I now ask what biaxial strain in the (100) plane brings the in-plane stress of RbRu2Ge2 (Fddd) to 2.54 GPa, allowing a tolerance of 0.30 GPa. To find out, I carried out a series of PET-MAD-S 1.6 calculations in UPET. Calculations are available only at the following settings: -2, -1, +1 and +2 %.

I started the search at +1 %, where the value comes out as 1.32 GPa.

The value so far is too low. Since more stretching needs more tensile stress, I move to +2 %, which gives 2.62 GPa.

This meets the target of 2.54 GPa within the tolerance, which concludes the search.